Using PBEsol in the unnamed code, we calculate the bulk modulus of 8 crystals that contain lead one by one until one reaches 204.7 GPa within 5.0 GPa. Previous calculations supply the formation energy for each candidate, listed here.

| candidate | structure | formation energy (eV/atom) |
|---|---|---|
| Lu2Pb2O7 | C2/m | −1.997 |
| BaNb2PbO6 | P4/mmm | −2.507 |
| Ti2GePbO6 | P4/mmm | −2.216 |
| Pb2SeS | P2/m | −0.547 |
| Cd3PbTe4 | Pm-3m | −0.262 |
| SnPbSeS | R3m | −0.501 |
| ZrTi2Pb3O9 | Pm | −2.423 |
| ZrAl2PbO6 | P4/mmm | −2.583 |

Among crystals that contain lead, a higher formation energy mostly goes with a lower bulk modulus, according to earlier results. The search uses this to pick the next candidate.

ZrTi2Pb3O9 comes first and gives 91.9 GPa. The value falls short, so we move to ZrAl2PbO6, with a lower formation energy of −2.583 eV/atom. It returns 206.4 GPa. This crystal is the one the search looks for, so it ends here.